Goal: a change in volume per atom of -2.2 % for Fe3Pt (Cu3Au type), within 0.3 %, by varying the pressure. All runs use MEAM in LAMMPS. Calculations can be run at 3, 6, 9 and 12 GPa and at no other settings.

Starting at 12 GPa, the result is -5.1 %. The first run was made at an end of the range, and its value falls short of the target. This leaves settings on one side only, and 9 GPa, run next, gives -4.0 %. From a straight line through the last two results, the target lies near 4.1 GPa. At 3 GPa, the closest available setting, the result is -1.4 %. The linear estimate from the last two runs is about 4.8 GPa. The next run uses the nearest available setting, 6 GPa, and gives -2.7 %. No setting meets the tolerance. 3 GPa and 6 GPa are neighbours whose results bracket -2.2 %, and the closer of the two is 6 GPa at -2.7 %. Linear interpolation places the target near 4.8 GPa.

The following table gives every run in order of execution.

<table>
<tr><th>pressure (GPa)</th><th>change in volume (%)</th></tr>
<tr><td>12</td><td>-5.1</td></tr>
<tr><td>9</td><td>-4.0</td></tr>
<tr><td>3</td><td>-1.4</td></tr>
<tr><td>6</td><td>-2.7</td></tr>
</table>